## A search through crystals that contain zinc for a given volume per atom

This search aims to find which of 9 crystals that contain zinc reaches a volume per atom of 21.9 Å³, to within 0.5 Å³. The calculations use PET-OMat-S in UPET 0.3.1, one crystal after another. For every candidate, the mean atomic mass is known in advance and given in the following table.

| candidate | structure | mean atomic mass (u) |
|---|---|---|
| TiZnCu2Se2S2 | Ama2 | 58 |
| Zn5Se2S3 | Cm | 58 |
| ZnSiAs2 | I-42d | 61 |
| ZnTe | P6_3mc | 96 |
| ZnGa2SnN4 | I-42m | 47 |
| ZnCoPb2S4 | P4/mmm | 83 |
| ZnO | P6_3mc | 41 |
| Zn3Ga2Ag3 | Pmm2 | 82 |
| VZnCu2S4 | I-4 | 46 |

Past results for crystals that contain zinc suggest that a higher mean atomic mass mostly comes with a larger volume per atom. The search leans on that tendency when picking candidates. To start with, ZnTe is calculated and gives 29.5 Å³. The value lies above the target. A lower mean atomic mass is needed, and ZnSiAs2, with 61 u, gives 22.2 Å³. This result is close enough to the target of 21.9 Å³, which makes this crystal the one sought.